### Share of P replaced by C needed for a chosen mean nearest-neighbour distance in MoP (WC type)

The mean nearest-neighbour distance of MoP (WC type) should come to 2.17 Å, give or take 0.01 Å. We vary the share of P replaced by C and compute the mean nearest-neighbour distance with LDA in SIESTA. The available settings are 0, 33.3, 66.7 and 100 %. No other settings can be run.

The first run, at 66.7 %, gives 2.23 Å.

That is too high. We need a second point to see the trend and choose 33.3 %. The result is 2.32 Å.

The linear estimate is about 89 %. We use 100 %, the nearest setting, and obtain 2.17 Å.

That matches 2.17 Å within the tolerance, and the search is done.